Among 14 crystals of four elements, a crystal is sought whose mean nearest-neighbour distance equals 2.586 Å to within 0.030 Å. Candidates are calculated one after the other with r2SCAN in the unnamed plane-wave code. The following table gives the mean atomic mass of every candidate, which is known in advance.

| candidate | structure | mean atomic mass (u) |
|---|---|---|
| SiGe3Sn2N8 | Cm | 42.53 |
| NbCr2WN2 | P4/nmm | 68.13 |
| Ba2TiPbO6 | Fm-3m | 62.57 |
| LiInSnO4 | Pmc2_1 | 43.50 |
| K4HfCO6 | Imm2 | 36.91 |
| Al4In3As4P3 | R3m | 60.36 |
| Co2NiPtSi4 | Pm | 60.50 |
| Mg2CdHgTe4 | P3m1 | 109.00 |
| Zr2NiPtGe2 | P-4m2 | 96.91 |
| Ni2Pd3PtSi3 | Amm2 | 79.55 |
| Nb2PtIrMo4 | Pm | 119.61 |
| MgBe4CdTe6 | P3 | 78.20 |
| ZnAlInO4 | Imma | 38.74 |
| La2ScAlO6 | R3 | 44.58 |

Among crystals of four elements, a higher mean atomic mass has mostly gone with a larger mean nearest-neighbour distance in earlier results, and the search makes use of this.

The first crystal calculated is NbCr2WN2, with the result 2.070 Å.

The result lies below the target. Moving to a higher mean atomic mass, the next candidate is Nb2PtIrMo4, at 119.61 u, and it gives 2.564 Å.

Having reached the target after two runs, the search ends with this crystal.